Question: at which share of Ga replaced by In does the band gap of GaAlN2 (Cm) reach 1.38 eV, within 0.07 eV? Calculations with PBE in the unnamed plane-wave code answer it. Runs are possible only at 0, 33.3, 66.7 and 100 %.

A run at 33.3 % opens the search with 2.23 eV. This exceeds the target, but one result cannot say which way to move. A second run at 0 % gives 2.86 eV. A straight line through the last two results puts the target at roughly 78 %. At 66.7 %, the nearest setting available, the value is 1.87 eV. A straight line through the last two runs reaches the target near 100 %. The nearest available setting is 100 %, which gives 1.41 eV. The value falls within the tolerance. No further run is needed.